### Which isotropic strain gives BN (zinc blende) the pressure we want?

For BN (zinc blende), which isotropic strain gives a pressure of 7 GPa, within 2 GPa? I find out by running r2SCAN calculations in the unnamed plane-wave code. Keep in mind that the calculations cover just -3, -2.5, -2 and -0.5 %. Values in between were not computed.

I begin with -2.5 %, which yields 34 GPa. The value so far is too high. Since compressing the lattice raises the pressure, I know which side to search on, and I try -0.5 % next. It gives 6 GPa. That is within the tolerance, which ends the search. If I interpolate between the runs, I expect exactly 7 GPa at about -0.571 %.